**Looking through crystals of space group Imm2 for a set value of formation energy**

We are looking for a crystal with a formation energy of -0.93 eV/atom, give or take 0.10 eV/atom, among 13 crystals of space group Imm2. Each candidate is calculated in turn with r2SCAN, using the unnamed plane-wave code. From earlier work, the mean nearest-neighbour distance of each candidate is as follows.

| candidate | mean nearest-neighbour distance (Å) |
|---|---|
| Al2Ga2InAs5 | 2.478 |
| SrHfGa2O6 | 1.999 |
| La2Sc2Ga2InN7 | 2.212 |
| AlGa2SbAs2 | 2.503 |
| TiTaNbC3 | 2.195 |
| La3Lu | 3.586 |
| ZnCd2Se3 | 2.522 |
| CuSiO3 | 1.810 |
| TiSiGeSnO8 | 1.851 |
| PdRh7Mo | 2.643 |
| PtRu3 | 2.651 |
| GaIn4Sb2P3 | 2.604 |
| Al5As4P | 2.425 |

Earlier results for crystals of space group Imm2 show that those with a larger mean nearest-neighbour distance mostly have a higher formation energy, which guides the choice here.

Starting with Al5As4P: -0.65 eV/atom. Too high. Moving to a smaller mean nearest-neighbour distance, we try La2Sc2Ga2InN7 (2.212 Å), which gives -0.91 eV/atom. That matches the target of -0.93 eV/atom. Search closed after two runs.